I want the biaxial strain in its plane at which the work function of ZrSnSe4 (single layer) reaches 5.854 eV, within 0.010 eV. I calculate it with PBEsol in GPAW. Runs are possible at -1, 0, +1 and +2 % only.

The first run, at +1 %, gives 5.937 eV. Above the target. To find the direction, I add a run at +2 %. It gives 5.986 eV. Drawing a straight line through the last two results, I expect the target at about -0.7 %. At -1 %, the nearest setting, the result is 5.810 eV. From a straight line through the last two runs: about -0.2 %. Next run at 0 %, the closest I can use. Result: 5.879 eV. Neither -1 % nor 0 % is within the tolerance, although the target falls between their results. Closest: 0 %, giving 5.879 eV. Linear interpolation puts 5.854 eV at about -0.4 %.